Among 14 crystals of three elements, one with a formation energy of -1.17 eV/atom within 0.07 eV/atom is the goal. We compute the formation energy candidate by candidate with MACE-MPA-0 in MACE 0.3.16.

For each candidate, earlier calculations already provide the mean nearest-neighbour distance. The following table summarises these values.

```
candidate  structure  mean nearest-neighbour distance (Å)
NiCu2Sn       Pmn2_1                                2.592
GaInN2          P3m1                                2.014
CeRh2P2       P4/nmm                                2.529
Mg4Se3S           Cc                                2.539
Sc5Al2N7        C2/m                                2.154
Zn4TeO7        F-43m                                1.956
SrRuO3          Imma                                2.108
LaGeAs         I-4m2                                2.814
NbAlO4        I4_1/a                                1.837
ThGa4Co         Cmcm                                2.574
Ga5Sb4As         I-4                                2.596
Nb2BO           R-3m                                2.256
InPbO2        P4/mmm                                2.564
Ni2CuSn         Pmm2                                2.611
```

Among crystals of three elements, a larger mean nearest-neighbour distance mostly goes with a higher formation energy, as earlier results show. The search uses this to pick candidates.

1. First in line is LaGeAs, with a calculated formation energy of -0.81 eV/atom.
2. The value lies above the target, and Ni2CuSn, with a smaller mean nearest-neighbour distance of 2.611 Å, comes next. The calculation yields -0.12 eV/atom.
3. The calculation for Ni2CuSn departs from the target instead of approaching it. Other factors besides the mean nearest-neighbour distance clearly play a part, and the search proceeds. To bring the result down, the next candidate is Nb2BO, whose mean nearest-neighbour distance of 2.256 Å is smaller. It gives -1.16 eV/atom.

With this result, the search has found the crystal it looks for.